At which biaxial strain in the (0001) plane does TiSiC2 (P6_3mc) have a density of 3.666 g/cm³? Tolerance 0.010 g/cm³. Runs use PBEsol in Quantum ESPRESSO. The available settings are -1.5, 0, +1.5 and +3 %. Nothing in between can be run.

Run 1, at 0 %, gives 3.589 g/cm³. The result is too low. From physics, stretching a crystal usually lowers its density. So the search goes to -1.5 %. It gives 3.668 g/cm³.

This is within the tolerance of the target. The search ends. For exactly 3.666 g/cm³, interpolation gives about -1.46 %.